**Selection by effective hole mass among crystals that contain tellurium**

Among 11 crystals that contain tellurium, the one with an effective hole mass of 0.362 mₑ, within 0.020 mₑ, is sought. Candidates are calculated one after another with HSE06, using the unnamed code. The band gap of each candidate, known from earlier calculations, is listed in the following table.

```
candidate                 band gap (eV)
ZnCu2GeTeSe3 (P1)                 1.069
PbTe (rock salt)                  1.180
VAg3Te4 (P-43m)                   1.360
Cu2HgGeTe4 (I-42m)                0.433
Zn3Be3Te4Se2 (P1)                 2.731
Al3AgAsPTe2 (I2_12_12_1)          1.367
NaZn2AlTe4 (I-42m)                2.102
In4Cu4TeSe3S4 (P1)                0.552
La4TeSO4 (Cmmm)                   3.274
Zn5Te2Se3 (R3m)                   1.472
ZnTe (R3m)                        2.172
```

Previous results for crystals that contain tellurium show band gap and effective hole mass rising together in most cases, those with a larger band gap having a larger effective hole mass. This was used to direct the search.

1. The first calculation, for In4Cu4TeSe3S4, yields an effective hole mass of 0.293 mₑ.
2. To raise the result, a candidate with a larger band gap is selected: ZnCu2GeTeSe3 (1.069 eV), giving 0.265 mₑ.
3. For ZnCu2GeTeSe3, the value departs from the target against the expected trend. This shows that other factors besides the band gap play a part. The search continues. Since the result is too low, Zn5Te2Se3 is chosen next for its larger band gap of 1.472 eV. Its calculated value is 0.279 mₑ.
4. This result is too low, so a crystal with a larger band gap is taken next: NaZn2AlTe4, with 2.102 eV. It gives 0.362 mₑ.

Its value lies within the tolerance, and it is thus the crystal sought.